Here we search for one setting. What pressure brings the elastic constant C13 of Ti (P6/mmm) to 84.40 GPa? We accept any result within 3.00 GPa. The runs use VASP with PBEsol. Keep in mind that we cannot pick any setting we like. Runs exist for 0, 3, 6 and 12 GPa and nothing else.

We begin with a run at 0 GPa. It returns 57.84 GPa.

The first run sat at the edge of the available settings. Its result was too low, so every remaining candidate lies on one side. We try 6 GPa and get 74.08 GPa.

Draw a straight line through the last two runs. It reaches the target at about 9.8 GPa. The nearest available setting is 12 GPa. It gives 90.09 GPa.

The search ends without a match. Settings 6 GPa and 12 GPa are neighbours, and the target of 84.40 GPa falls between their results. Neither result is close enough. The nearer one is 12 GPa, at 90.09 GPa. Drawing a straight line between them, we would expect the target at about 9.9 GPa.